# Search for a prescribed maximum zone-centre phonon frequency without LO shift among crystals that contain cobalt

PBEsol calculations in VASP 6.6.1, one candidate at a time, are used to find which of 11 crystals that contain cobalt reaches a maximum zone-centre phonon frequency without LO shift of 277.3 cm⁻¹ within 10.0 cm⁻¹.

Earlier calculations give the mean nearest-neighbour distance of each candidate:

```
candidate,structure,mean nearest-neighbour distance (Å)
Al2CoRu,P4/mmm,2.5055
AlCoCu,I4mm,2.4297
NbCo6W,P-6m2,2.4517
MgCoF4,Cmmm,1.9920
HfCo2Si2,I4/mmm,2.3418
CoIrSiGe,P2_1,2.3828
LiCo2AgO4,C2/m,1.9954
Co2IrRu,P4/mmm,2.5530
Co3PdSi4,R3,2.3310
CoCuSn2,P-3m1,2.5480
Co3Mo,Cu3Au type,2.5031
```

Earlier results for crystals that contain cobalt show that a larger mean nearest-neighbour distance mostly goes with a lower maximum zone-centre phonon frequency without LO shift, which guides the choice. We start with Co3PdSi4, whose maximum zone-centre phonon frequency without LO shift comes out as 411.4 cm⁻¹. To lower the result, the next candidate has a larger mean nearest-neighbour distance: Co2IrRu at 2.5530 Å, yielding 230.2 cm⁻¹. Joining the last two results by a straight line gives a mean nearest-neighbour distance of about 2.4953 Å for the target. Co3Mo, with 2.5031 Å, is nearest and gives 251.6 cm⁻¹. A straight line through the last two results puts the target at a mean nearest-neighbour distance of about 2.4432 Å. Of the remaining candidates, NbCo6W (2.4517 Å) comes nearest and gives 312.1 cm⁻¹. The search ends without a match. The results so far and the guiding rule place the wanted mean nearest-neighbour distance between 2.4517 Å and 2.5031 Å, but no untried candidate falls in this interval. The closest result is that of Co3Mo, at 251.6 cm⁻¹.